The search covers 13 crystals that contain scandium for an effective electron mass of 0.873 mₑ, within 0.030 mₑ. Each candidate is run separately with WC in SIESTA 5.4.2. From earlier calculations, the candidates have the following band gaps:

| candidate | structure | band gap (eV) |
|---|---|---|
| Ba2ScGaO4F2 | I4/mmm | 3.30 |
| LaScO3 | P3m1 | 3.53 |
| ScGa3O6 | R3 | 3.11 |
| ScGaCu2O4 | P-3m1 | 1.01 |
| ScAlIn2N4 | Cm | 1.32 |
| NaSc2AuO4 | C2/m | 2.40 |
| La2ScAlO6 | C2/m | 3.90 |
| Sc2HfO5 | Cmc2_1 | 4.61 |
| ScInGe2O7 | C2 | 2.65 |
| NaSc2AgO4 | C2/m | 2.28 |
| ScGaIn2O6 | R3 | 2.17 |
| Sc2GaN3 | I4/mmm | 0.35 |
| ScInN2 | C2/c | 1.61 |

Since a larger band gap has mostly meant a larger effective electron mass for crystals that contain scandium in earlier results, the next candidate is picked by its band gap.

The first candidate, ScInGe2O7, gives 0.354 mₑ.

To go up, the next choice is La2ScAlO6, whose band gap of 3.90 eV is larger. It gives 0.885 mₑ.

This is the crystal that was wanted, and the search ends.